Question: which of 10 crystals that contain silicon reaches a band gap of 1.2 eV, to within 0.2 eV? Candidates are run one after another with G0W0@r2SCAN in VASP. The crystal structures were relaxed with r2SCAN before these calculations.

The mean atomic mass is already known for every candidate and is listed below.

```
candidate     structure  mean atomic mass (u)
Si4Sn              C2/m                    46
SiSn        zinc blende                    73
TiSi2C3            P3m1                    23
Cu4SiGeS6            P1                    46
Si3SnO8            Cmmm                    28
CdCu2SiS4           I-4                    49
Ga2SiSe           I-42d                    62
ZnSiO3              R-3                    28
TiSi2GeO8            Pm                    25
Cu2HgSiSe4        I-42m                    84
```

In earlier results for crystals that contain silicon, the ones with a higher mean atomic mass have mostly had a smaller band gap. We use this to pick the next candidate.

The search begins with Cu2HgSiSe4, at 0.4 eV. The result is below the target, so the next candidate should have a lower mean atomic mass. SiSn, with 73 u, comes out at 1.1 eV. This crystal is the one we were after, and the search ends.